## Choosing the biaxial strain in the (0001) plane for a target band gap in LuYO3 (P3m1)

The task is to find the biaxial strain in the (0001) plane at which the band gap of LuYO3 (P3m1) reaches 4.78 eV, within 0.02 eV. We answer this with r2SCAN calculations in GPAW 26.7.0. The available settings are -3, -2, -1 and 0 %. Nothing in between can be computed.

At 0 %, our first calculation gives 4.75 eV. The first run used the setting at one end of the range, and its result was too low. That leaves only the settings on one side, so the next run uses -2 %, which gives 4.89 eV. The runs at -2 % and 0 % bracket the target. We go to -1 %, between them, and get 4.83 eV. Here the search runs out of settings. 4.78 eV lies between what -1 % and 0 % give, but both results are outside the tolerance. The nearer one comes from 0 %, with 4.75 eV. A straight line between the two results suggests about -0.4 % as the setting that would reach the target.